This search covers 10 films that contain carbon. The target is a work function of 4.064 eV, within 0.050 eV, calculated with PBEsol in Quantum ESPRESSO for one candidate at a time.

The table below lists the mean nearest-neighbour distance for each candidate, taken from earlier calculations.

```
candidate         crystal structure                     film  mean nearest-neighbour distance (Å)
Zr6CN2O(0001)                     –   10 Å, O at the surface                                 2.19
Hf2TiMoC4(010)                 C2/m                    4.7 Å                                 2.13
Sr2AuC(001)                       –  10 Å, Au at the surface                                 2.65
Nb2CrCN2(001)                  Immm                    9.2 Å                                 2.07
Hf2Mo2CN(100)                  Cmmm                   13.9 Å                                 2.11
Ta3CN2(010)                    Ama2                   13.5 Å                                 2.05
ZrNb3C2N2(11-20)               P3m1                    7.7 Å                                 2.11
W6C5(110)                      C2/m                    4.4 Å                                 2.02
Nb3CN2(001)                    Immm                   18.8 Å                                 2.15
Zr2CN(100)                   P4/nmm                    9.8 Å                                 2.21
```

Previous calculations on films that contain carbon show a tendency for the work function to be smaller when the mean nearest-neighbour distance is larger, and this informs the selection.

1. The first candidate is Sr2AuC(001), whose work function comes out as 2.941 eV.
2. The value lies below the target. The next candidate has a smaller mean nearest-neighbour distance: Zr2CN(100), at 2.21 Å, which gives 3.020 eV.
3. This is too low, so a crystal with a smaller mean nearest-neighbour distance is taken next: Ta3CN2(010), whose mean nearest-neighbour distance is 2.05 Å. It gives 4.704 eV.
4. The result exceeds the target, so the search turns to a larger mean nearest-neighbour distance. With Zr6CN2O(0001), whose mean nearest-neighbour distance is 2.19 Å, the value is 4.186 eV.

The search ends here without a match. On the results so far and the rule guiding the search, the sought crystal should have a mean nearest-neighbour distance between 2.19 Å and 2.21 Å, but none of the untried candidates falls in that range. The nearest result was that of Zr6CN2O(0001), at 4.186 eV.